Here is the question. At which pressure does the density of H4CN2O (Pnma) reach 1.81 g/cm³, within 0.02 g/cm³? We answer it with rVV10 calculations in VASP 6.6.1. Nothing between the listed points is computed. The available settings are 0, 2, 4 and 6 GPa.

Start with 0 GPa. The value comes out at 1.57 g/cm³.

The value came out too low. What we know is that pressure raises the density. So 4 GPa is the sensible next step. It gives 1.81 g/cm³.

This is close enough to 1.81 g/cm³. We are done, after two runs.